## Candidates for a target shear modulus among crystals that contain indium

Among 8 crystals that contain indium, a crystal with a shear modulus of 46.1 GPa ± 1.0 GPa is sought. Candidates are calculated one by one with r2SCAN+D4 in the unnamed plane-wave code. Values of the formation energy from earlier calculations are given for each candidate in the table below.

```
candidate            formation energy (eV/atom)
In2SeS (P-6m2)                          −0.7079
Zn2AlGa2InO8 (C2/m)                     −2.1797
GaInCu2O4 (P-6m2)                       −1.3904
InCuSe2 (P6_3/mmc)                      −0.3668
In2SeS (P-3m1)                          −0.7079
Al2GaInS6 (R3)                          −1.0197
CuInS2 (P6_3/mmc)                       −0.5750
Na2In3AgS6 (C2/m)                       −0.9856
```

The selection uses a trend seen in earlier results for crystals that contain indium: a higher formation energy mostly comes with a lower shear modulus.

Zn2AlGa2InO8 is taken first. Result: 86.0 GPa.

The result is too high. GaInCu2O4, with a higher formation energy of −1.3904 eV/atom, follows and gives 47.0 GPa.

With a deviation from 46.1 GPa inside the tolerance, this crystal is the one sought.